**Search for a target formation energy among crystals that contain tungsten**

The search seeks, among 8 crystals that contain tungsten, one with a formation energy of 0.1724 eV/atom to within 0.0300 eV/atom, calculating each candidate in turn with PBE in GPAW. The table lists the mean nearest-neighbour distance of each candidate as obtained in earlier calculations.

```
candidate      structure  mean nearest-neighbour distance (Å)
NbWMo2Si4Ge4          P1                                 2.66
CoNi2WSi8           P2/m                                 2.35
TiW               P4/mmm                                 2.68
TaW2CN2             Amm2                                 2.20
Nb4WC2N3           P-6m2                                 2.22
Hg3WPb3Sb2O14       P321                                 2.01
NbWMoC3             Amm2                                 2.20
Ti2PtWSi4             Pm                                 2.49
```

Earlier results for crystals that contain tungsten show that those with a larger mean nearest-neighbour distance mostly have a higher formation energy, which guides the choice of candidates. CoNi2WSi8 is taken first and gives −0.1786 eV/atom. To raise the result, Ti2PtWSi4, with a larger mean nearest-neighbour distance of 2.49 Å, is calculated next: −0.4116 eV/atom. Ti2PtWSi4 moves the result away from the target, so more than mean nearest-neighbour distance matters. Since the value is too low, TiW follows, with its larger mean nearest-neighbour distance of 2.68 Å. The result is 0.1538 eV/atom. This crystal meets the criterion, and the search concludes after three runs.